Pressure required for a target volume per atom in AgSbSe2 (P3m1)

At which pressure does the volume per atom of AgSbSe2 (P3m1) reach 27.653 Å³, within 0.200 Å³? This is answered with PBEsol calculations in GPAW. Runs are available only at 0, 2, 4 and 6 GPa.

First run, at 0 GPa: 28.836 Å³. Current result: too high. Because pressure lowers the volume per atom, the search moves to 4 GPa. Result: 26.554 Å³. A straight line through the last two runs reaches the target at about 2.1 GPa. The nearest available setting, 2 GPa, gives 27.566 Å³. This meets the target. Result: 2 GPa, 27.566 Å³, after three runs.

Complete run log, in sequence:

| pressure (GPa) | volume per atom (Å³) |
|---|---|
| 0 | 28.836 |
| 4 | 26.554 |
| 2 | 27.566 |